Problem: at which biaxial strain in the (0001) plane does the minimum direct gap of MgCdTeS (P3m1) reach 0.550 eV, within 0.006 eV? Calculations with PBEsol in GPAW 26.7.0 answer this. Runs can be done only at -3.6, -2.4, -1.2 and 0 %.

Run one is made at 0 % and gives 0.575 eV.

At the outermost setting the value was already too high. The remaining settings therefore all lie on one side, and -1.2 % comes next, giving 0.547 eV.

The search therefore ends here, after two runs, with a result close enough to 0.550 eV.

By interpolation, the setting for exactly 0.550 eV is about -1.07 %.